What biaxial strain in the (001) plane brings the band gap of MgF2 (rutile) to 9.52 eV? We accept anything within 0.01 eV and find it with HSE06 calculations in VASP 6.6.1. One thing to keep in mind is that the structures were relaxed with PBEsol before these calculations were done. The settings we can run are -3.6, -2.4, -1.2 and 0 %, and those are the only ones available to us.

First we try 0 %. The result is 9.34 eV.

Starting at the edge of the available settings gave a value below what we want. Nothing lies past that edge, so the search can only continue inward, with −1.2 %. That run gives 9.43 eV.

The linear estimate from the last two runs is about −2.4 %. We take −2.4 %, the nearest setting we have, which gives 9.51 eV.

That falls within the tolerance, so we are done.

The table below lists every run from this section, in the order we ran them.

```
strain (%)  band gap (eV)
0                    9.34
−1.2                 9.43
−2.4                 9.51
```